### Among crystals that contain gallium, a crystal with the wanted basal-plane lattice thermal conductivity at 300 K

Among 14 crystals that contain gallium, the aim is to find a crystal with a basal-plane lattice thermal conductivity at 300 K of 43.56 W/(m K), within 2.00 W/(m K). The calculations use PET-OMat-S in UPET 0.3.1 and treat one candidate at a time.

The following table lists the candidates and their mean atomic masses, which are already known.

| candidate | structure | mean atomic mass (u) |
|---|---|---|
| GaB2SbAs2 | I-4m2 | 60.5 |
| ScAlGa2N4 | P-42m | 33.4 |
| Ga2InP3 | I-4m2 | 57.9 |
| GaBO3 | R-3c | 25.7 |
| GaAlSb2 | R3m | 85.1 |
| GaAl3N4 | I-42m | 25.8 |
| Ga3InP4 | I-42m | 56.0 |
| Al2GaAs3 | P3m1 | 58.1 |
| GaInN2 | I-42d | 53.1 |
| AlGa2As3 | I-4m2 | 65.2 |
| Ga2InSbAs2 | P3m1 | 87.6 |
| AlGa2P3 | I-4m2 | 43.2 |
| Al2Ga3As5 | R3m | 63.8 |
| Ga7As6P | R3m | 69.2 |

Since earlier results for crystals that contain gallium show that those with a higher mean atomic mass mostly have a lower basal-plane lattice thermal conductivity at 300 K, the mean atomic mass of each candidate offered a guide to where its basal-plane lattice thermal conductivity at 300 K would lie.

1. The search starts with GaInN2, which gives a basal-plane lattice thermal conductivity at 300 K of 54.96 W/(m K).
2. The result lies above the target. The next candidate therefore has a higher mean atomic mass: Al2Ga3As5, at 63.8 u, which gives 32.59 W/(m K).
3. The last two results, joined by a straight line, point to a mean atomic mass of about 58.6 u. Running Al2GaAs3 (58.1 u), the nearest remaining, gives 39.07 W/(m K).
4. According to a straight line through the last two results, a mean atomic mass of about 54.2 u should meet the target. The closest of the remaining crystals is Ga3InP4, with 56.0 u, which gives 43.94 W/(m K).

This crystal is the one that was looked for, and the search ends after four runs.